The question is which biaxial strain in the (0001) plane brings the mean nearest-neighbour distance of CdHgTeS (P3m1) to 2.613 Å, within 0.002 Å. Runs with PBEsol in GPAW are used to find it. Runs could be carried out at -2, -1, 0, +1 and +2 % and at no other setting.

At +1 %, the result is 2.608 Å.
The value obtained so far was too low. It is known that stretching a crystal usually moves its atoms apart. The next run therefore used +2 %, on the side this points to. It gave 2.616 Å.
The target of 2.613 Å lies between the results for +1 % and +2 %. These two settings are neighbours among those available. Neither result lies within the tolerance. The closer of the two is +2 %, with 2.616 Å. A straight line between the two results reaches the target at about +1.6 %.